## Biaxial strain in the (001) plane required for a target density in CoSi2 (fluorite)

The task is to find the biaxial strain in the (001) plane at which the density of CoSi2 (fluorite) reaches 5.089 g/cm³, within 0.006 g/cm³. This is determined by calculations with PBEsol in CP2K 2026.2. Only the settings -1.5, -0.75, 0, +0.75 and +1.5 % can be run.

A first calculation at +0.75 % yields 5.033 g/cm³. The current result is too low. Since stretching a crystal usually lowers its density, the next run uses -0.75 %, on the side this indicates. It gives 5.092 g/cm³. This meets the target: at -0.75 % the value is 5.092 g/cm³, after two runs in total.